The aim of this series is to determine at which strain along [110] under uniaxial stress the transverse strain of AlNi (CsCl type) reaches 0.3 %, within 0.1 %. Calculations with optB88-vdW in CP2K 2026.2 are used to answer this. Calculations can be carried out only at the following settings: -2, -1, +1 and +2 %.

The initial run was made at +1 % and produced -0.3 %. Because a crystal that is stretched in one direction usually shrinks across it, a value that is too low indicates which side of the range to pursue. The run at -1 % was chosen on that basis and yields 0.3 %. This lies within the tolerance of the target, and the search is concluded after two runs.